We want the pressure that brings the density of Zn3P2 (Ia-3) to 5.70 g/cm³, with a tolerance of 0.04 g/cm³. To find it, we run calculations with PBEsol in VASP 6.6.1 at several settings. Keep in mind that results can be obtained for 0, 5, 10, 15 and 20 GPa only, so those are the settings we can check.

The first run, at 0 GPa, gives 4.78 g/cm³. So far the result is too low. Here it helps that pressure raises the density. Following that, we move to 10 GPa, which gives 5.29 g/cm³. The last two runs define a straight line that meets the target at around 18.0 GPa. At 20 GPa, the closest setting, we get 5.68 g/cm³. This meets the target of 5.70 g/cm³ within the tolerance, which took three runs in all.